Using VASP 6.6.1 with PBE, we search for the strain along [111] under uniaxial stress at which the transverse strain of NiSi2 (fluorite) comes to -0.500 % within 0.050 %. Runs are only possible at the following settings: -2, -1, +1 and +2 %.

At -2 %, the starting point, the result is 0.572 %. It is well established that a crystal that is stretched in one direction usually shrinks across it. With the current value too high, the sensible next choice is +1 %, and it yields -0.271 %. A linear estimate through the two most recent results points to about +1.8 %. At +2 %, the nearest setting available, we get -0.519 %. This is close enough to the target of -0.500 %, within the tolerance, and the search ends after three runs.

The table below lists all of these runs in the order in which they were made.

| strain (%) | transverse strain (%) |
|---|---|
| -2 | 0.572 |
| 1 | -0.271 |
| 2 | -0.519 |